Biaxial strain in the (11-20) plane as a control on the band gap of GaN (wurtzite)

We ask at which biaxial strain in the (11-20) plane the band gap of GaN (wurtzite) reaches 1.94 eV, within 0.02 eV, and answer this with PBEsol calculations in FLEUR. Calculations are available only at the following settings: -1.6, -0.8, 0, +0.8 and +1.6 %.

We begin at -1.6 %, where the calculation yields 1.99 eV.

Starting from an end setting, the search obtained a value above the target, so only settings on the opposite side remain under consideration. Of these, -0.8 % is taken next and gives 1.94 eV.

That result is close enough to the target, so no further runs are needed. In total the search took two runs.